A target volume per atom among crystals that contain iron

Among 12 crystals that contain iron, we look for one with a volume per atom of 13.9 Å³, within 0.2 Å³. Each candidate is calculated in turn, using PBEsol in the unnamed plane-wave code.

We already have the mean atomic mass for all candidates. These values are listed here.

| candidate | mean atomic mass (u) |
|---|---|
| FePbO2 (P4/mmm) | 74 |
| SrLaFe2O6 (R32) | 43 |
| Fe3CoCuPd (Amm2) | 66 |
| HoFe2Sn2 (I4/mmm) | 103 |
| Cr3Fe3Sn2 (P-6m2) | 70 |
| FePd3B4 (Pm) | 52 |
| Mn5Fe3Pt8 (Amm2) | 125 |
| Fe2CoNi5 (Pmmm) | 58 |
| MnFe2Ni4Pd (Pmmm) | 63 |
| Fe3Ag (Cu3Au type) | 69 |
| MnFe2Ni9 (P-3m1) | 58 |
| MnFePt6 (Fm-3m) | 160 |

Earlier results for crystals that contain iron show that those with a higher mean atomic mass mostly have a larger volume per atom. This guides the choice of the next candidate.

Our first choice is SrLaFe2O6. Its volume per atom is 11.0 Å³. The value is below the target, so we turn to a crystal with a higher mean atomic mass. For FePbO2, at 74 u, the result is 13.7 Å³. This is the crystal we were looking for, and the search ends here.